Minimum optical phonon frequency of Si7Sn (Pm) versus biaxial strain in the (100) plane: search for a target value

The minimum optical phonon frequency of Si7Sn (Pm) should reach 63.0 cm⁻¹, within 0.4 cm⁻¹. The biaxial strain in the (100) plane needed for this is found by PET-OMat-S calculations in UPET 0.3.1. Results can be obtained for -0.75, 0, +0.75 and +1.5 %, but not for intermediate or other settings.

The run at 0 % comes first and gives 60.0 cm⁻¹. Since the value is too low and one point gives no direction, +0.75 % is tried next, giving 62.8 cm⁻¹. The result is within tolerance, which ends the search after two runs.